Sought is the biaxial strain in the (001) plane at which Si3GeC6 (Cm) has a volume per atom of 9.773 Å³, within 0.030 Å³. Calculations with PBE in GPAW 26.7.0 are used. Calculations can be carried out only at -2, -1, 0, +1 and +2 %.

A first run is made at 0 %, giving 9.907 Å³. It is known that stretching a crystal usually gives it more volume. With the current value too high, −1 % was therefore chosen next, and 9.776 Å³ was obtained. With this, 9.773 Å³ is matched within the tolerance after two runs, and the search is closed.